Target: a surface energy of 0.36 J/m² ± 0.07 J/m², among 9 films with (10-10) faces. Each surface energy is calculated individually with MACE-MPA-0+D3(BJ) in MACE 0.3.16.

The table lists the mean nearest-neighbour distance of each candidate, taken from earlier calculations.

```
candidate             crystal structure    film  mean nearest-neighbour distance (Å)
MgZnCdTe3(10-10)                 P6_3mc   7.7 Å                               2.7052
AlInO3(10-10)                  P6_3/mmc  11.3 Å                               1.9202
InN(10-10)                     wurtzite   6.1 Å                               2.1074
SiO2(10-10)                      P3_121   5.7 Å                               1.5914
CsICl2(10-10)                      R-3m   7.2 Å                               2.8059
AlIn5N6(10-10)                     P31m  15.6 Å                               2.0427
Al3In3Sb2AsP3(10-10)               P31m  18.9 Å                               2.4891
MgZnO2(10-10)                      R-3m   4.3 Å                               1.9222
Mg5ZnO6(10-10)                     P31m  14.9 Å                               1.9523
```

For films with (10-10) faces, earlier results link a larger mean nearest-neighbour distance to a lower surface energy in most cases. This trend guides which candidate is tried next. We start with CsICl2(10-10). Its surface energy comes out as 0.20 J/m². That is too low, so a crystal with a smaller mean nearest-neighbour distance comes next: MgZnCdTe3(10-10), with a mean nearest-neighbour distance of 2.7052 Å. It gives 0.34 J/m². This is the crystal the search was looking for.